Films with (110) faces: selection by band gap

Among 10 films with (110) faces, a crystal is sought whose band gap is 3.348 eV, within 0.100 eV. Each candidate is calculated in turn with HSE06, using the unnamed plane-wave code. From earlier calculations, the candidates have the following values of mean nearest-neighbour distance.

```
candidate      crystal structure    film  mean nearest-neighbour distance (Å)
CdSn4Se5(110)               I4/m  13.2 Å                               2.7230
La2SeNF(110)                C2/m  11.4 Å                               2.4545
NiMoO4(110)                 Cmcm   4.7 Å                               1.8095
YTaO4(110)                  C2/c  14.2 Å                               1.9523
AlWO4(110)                  C2/m   9.7 Å                               1.8520
ZnBeTe2(110)               I-42d  10.3 Å                               2.4620
SiO2(110)                 rutile   8.9 Å                               1.7251
ZrO2(110)                 P2_1/c  10.9 Å                               2.0359
Sr2SnO4(110)                Cmce   5.2 Å                               2.1118
HfCu2Se3(110)               C2/m  11.2 Å                               2.4129
```

Within films with (110) faces, earlier data show that crystals with a larger mean nearest-neighbour distance mostly have a smaller band gap. This is used to direct the search.

Starting with AlWO4(110), the result is 2.243 eV. As the value is below the target, SiO2(110) is tried next, having a smaller mean nearest-neighbour distance (1.7251 Å). It yields 5.634 eV. The last two results, joined by a straight line, point to a mean nearest-neighbour distance near 1.8106 Å. The closest remaining candidate, NiMoO4(110) (1.8095 Å), gives 3.296 eV. This matches the target of 3.348 eV within the tolerance, so the search is complete.